This search goes through 9 films that contain magnesium until one reaches an ionisation energy of 7.848 eV within 0.100 eV. Calculations use HSE06@PBE in GPAW, one candidate at a time. Structures come from an earlier relaxation with PBE.

Known values of band gap from earlier calculations are collected here for all candidates.

```
candidate,crystal structure,film,band gap (eV)
CsMgCl3(11-20),P6_3/mmc,7.5 Å,6.02
MgZn5O6(10-10),P31m,4.9 Å,3.57
Mg2Zn2ClF7(100),–,"13 Å, Cl at the surface",2.82
MgGeN2(11-20),P3m1,8.1 Å,1.86
Mg2PCl(11-20),P3m1,11.9 Å,2.32
MgTa2O6(001),P4_2/mnm,4.6 Å,3.65
MgCdTe2(11-20),P3m1,7.0 Å,2.80
CaMg2Sb2(0001),P-3m1,7.6 Å,2.23
MgBe3O4(11-20),P3m1,4.3 Å,5.34
```

Previous results for films that contain magnesium show band gap and ionisation energy rising together in most cases, with a larger band gap usually paired with a higher ionisation energy. This guides the selection.

1. We start with CaMg2Sb2(0001). Its ionisation energy comes out as 4.374 eV.
2. Too low. The next candidate, MgBe3O4(11-20), has a larger band gap of 5.34 eV and gives 7.271 eV.
3. A linear estimate from the last two results points to a band gap near 5.96 eV. The closest remaining candidate is CsMgCl3(11-20), at 6.02 eV, with a result of 7.796 eV.

This is the crystal the search was looking for.